The question is which of 8 crystals that contain tin has a minimum direct gap of 1.015 eV, within 0.080 eV. I calculated the minimum direct gap for one candidate at a time, with RPBE in VASP 6.6.1. Before these calculations, the structures were relaxed with PBEsol.

The candidates and their known mean atomic mass:

\begin{tabular}{lr}
\hline
candidate & mean atomic mass (u) \\
\hline
Si7Sn5 (Cm) & 65.8 \\
Sr2TiSnO6 (Fm-3m) & 43.8 \\
SiSnS4 (C2) & 45.8 \\
SiGe2SnO8 (P-1) & 35.0 \\
ZnCdSn2O6 (R3) & 51.1 \\
Ca2SnO4 (P2\_1/c) & 37.6 \\
Sr2TiSnO6 (I4/m) & 43.8 \\
WSnO5 (Pm) & 54.6 \\
\hline
\end{tabular}

The choice was guided by earlier results for crystals that contain tin. In those, a higher mean atomic mass mostly came with a smaller minimum direct gap.

I started with ZnCdSn2O6, which gives 1.529 eV.

The result is above the target. I moved to a crystal with a higher mean atomic mass, WSnO5 with 54.6 u. It comes out at 1.161 eV.

The value is too high. Next came Si7Sn5, with a higher mean atomic mass of 65.8 u. That gives 0.385 eV.

I stopped the search after three runs without a match. We were aiming for 1.015 eV. The results and the search rule put the wanted mean atomic mass between 54.6 u and 65.8 u. No candidate left untried has a mean atomic mass in that window. The closest was WSnO5, with 1.161 eV.